Which of 11 films with (10-10) faces has a surface energy of 0.46 J/m² within 0.06 J/m² is determined by SevenNet-l3i5 calculations in SevenNet 0.13.0, one candidate at a time.

The table lists the mean nearest-neighbour distance of the candidates, taken from earlier calculations.

| candidate | crystal structure | film | mean nearest-neighbour distance (Å) |
|---|---|---|---|
| Ni2Ge3(10-10) | P-3m1 | 10.5 Å | 2.3878 |
| Ti2O(10-10) | CdI2 type | 15.5 Å | 2.0993 |
| TiSe(10-10) | NiAs type | 11.6 Å | 2.5362 |
| FeGe(10-10) | P6/mmm | 15.6 Å | 2.4434 |
| Ti(10-10) | P6/mmm | 10.6 Å | 2.6174 |
| Cr2C(10-10) | P-3m1 | 9.7 Å | 1.9487 |
| Sr(10-10) | hcp | 3.6 Å | 4.2571 |
| GaAs(10-10) | wurtzite | 10.6 Å | 2.4426 |
| Ti4Al2CN(10-10) | P-3m1 | 5.2 Å | 2.1955 |
| TiWN2(10-10) | P-3m1 | 4.9 Å | 2.0762 |
| NiCu(10-10) | R-3m | 5.0 Å | 2.4369 |

For films with (10-10) faces, earlier results show that a larger mean nearest-neighbour distance mostly goes with a lower surface energy, and the choice of candidates follows this. The first candidate is TiWN2(10-10), with a surface energy of 1.06 J/m². The result is too high. Next is TiSe(10-10), whose mean nearest-neighbour distance is larger (2.5362 Å), giving 0.49 J/m². This is within tolerance of the target, 0.46 J/m², so this crystal is the one sought. The search took two runs.